Tuning the mean nearest-neighbour distance of SiGe2SnO8 (Pmmm) through the strain along [010] under uniaxial stress

At which strain along [010] under uniaxial stress does the mean nearest-neighbour distance of SiGe2SnO8 (Pmmm) reach 1.8657 Å, to within 0.0006 Å? Calculations with MACE-MPA-0+D3(BJ) in MACE answer the question. The available runs cover -2, -1, 0, +1 and +2 % and nothing in between.

We start at -2 % and obtain 1.8606 Å.
So far the result is too low, and stretching a crystal usually moves its atoms apart. That points the search toward 0 %, where the value becomes 1.8674 Å.
The target lies between the results at -2 % and 0 %, so the next run goes to -1 %, between the two. It gives 1.8644 Å.
Between -1 % and 0 %, neighbours among the available settings, the results bracket the target of 1.8657 Å without either landing inside the tolerance. -1 % comes closest, at 1.8644 Å. Linear interpolation places the target at about -0.6 %.